The task: find, among 9 crystals that contain aluminium, a crystal whose band gap is 4.699 eV within 0.200 eV. We run HSE06@PBE in GPAW 26.7.0, one candidate at a time. Structure relaxation was done first, with r2SCAN, and the values here build on those structures. Here is the mean atomic mass of every candidate, which we know beforehand.

```
candidate    structure  mean atomic mass (u)
AlTlTe2         I4/mcm                121.64
KZr2AlO6          Amm2                 34.45
ZnAl2SiN4           Pm                 25.43
AlGaIn6N8           Cm                 56.11
Al5InSb2As4         Pm                 66.08
AlGa3Cd2S8          C2                 51.25
Zn2AlGa3O8        R-3m                 35.35
AlNO4           P3_121                 17.50
Li4AlGa3O8          P1                 24.49
```

For crystals that contain aluminium, earlier results point to a pattern: when the mean atomic mass is higher, the band gap is mostly smaller. We choose candidates with that in mind.

We start with AlTlTe2: 1.000 eV.

Too low. We move to a lower mean atomic mass and take Al5InSb2As4, with 66.08 u, which gives 1.280 eV.

That is too low, so the next pick has a lower mean atomic mass: AlNO4, at 17.50 u. It gives 7.847 eV.

A linear estimate through the last two points suggests a mean atomic mass near 40.79 u. Zn2AlGa3O8, with 35.35 u, is the nearest candidate left, and it gives 4.658 eV.

This is the crystal we were after, found after four runs.